Determination of the pressure that yields a prescribed band gap in Mg2SiO4 (I4/mmm)

At which pressure does the band gap of Mg2SiO4 (I4/mmm) come to 5.36 eV, within 0.02 eV? This is determined below with HSE06@PBE in GPAW. The crystal structures had previously been relaxed with PBE. The settings considered here are restricted to 0, 2.5, 5 and 10 GPa.

The first run, at 0 GPa, yields 5.24 eV.

The first calculation used the setting at one end of the range and gave a value below the target. The search was accordingly restricted to the remaining side, where 5 GPa yielded 5.47 eV.

From a straight line through the two most recent results, the target is expected at about 2.6 GPa. The run is made at 2.5 GPa, the nearest available setting, and gives 5.36 eV.

This lies within the tolerance, and the search was concluded after three runs.